Calculations with PBE in VASP serve to find the strain along [1-100] under uniaxial stress that brings the density of Mn3Ir (P6_3/mmc) to 12.57 g/cm³, to within 0.02 g/cm³. Calculations are available only at 0, +1.5, +3 and +4.5 %, so the answer must be chosen from these settings.

Starting at 0 % gives 12.69 g/cm³. The value so far is too high. Since stretching a crystal usually lowers its density, the next run uses +3 %, which gives 12.52 g/cm³.

The last two points, joined by a straight line, meet the target at roughly +2.1 %. The closest available setting is +1.5 %, with a result of 12.61 g/cm³. Between the neighbouring settings +1.5 % and +3 % the result crosses 12.57 g/cm³, but no available setting lands within the tolerance. The closest is +1.5 %, at 12.61 g/cm³. A linear estimate puts the crossing at about +2.2 %.

All runs discussed so far are collected in the following table in chronological order.

```
strain (%),density (g/cm³)
0,12.69
3,12.52
1.5,12.61
```